Among 9 crystals that contain tantalum, we seek one with a formation energy of -2.976 eV/atom to within 0.100 eV/atom, calculating the formation energy with r2SCAN in VASP 6.6.1 for one candidate at a time. For each candidate, the mean nearest-neighbour distance is already available from earlier calculations and is reported below.

\begin{tabular}{lrr}
\hline
candidate & structure & mean nearest-neighbour distance (Å) \\
\hline
TaNbP2 & P-6 & 2.439 \\
La2TaAlO7 & Cmmm & 2.115 \\
TiTaV2O8 & Pm & 1.918 \\
ScTaCdAs & Pmmn & 2.618 \\
LaScTa2O8 & I-4 & 1.962 \\
ZrTaNb2N4 & P-6m2 & 2.209 \\
TiTaNbN3 & C2/m & 2.144 \\
Ta3WO8 & Cmmm & 1.997 \\
TaVCo6 & P-6m2 & 2.444 \\
\hline
\end{tabular}

Earlier results for crystals that contain tantalum indicate that those with a larger mean nearest-neighbour distance mostly also have a higher formation energy, and this trend guides the choice of candidates.

The initial calculation, for ScTaCdAs, returns a formation energy of -0.250 eV/atom. As this exceeds the target, a crystal with a smaller mean nearest-neighbour distance is chosen next: La2TaAlO7, with 2.115 Å, which gives -3.031 eV/atom. La2TaAlO7 meets the target with -3.031 eV/atom, after two runs.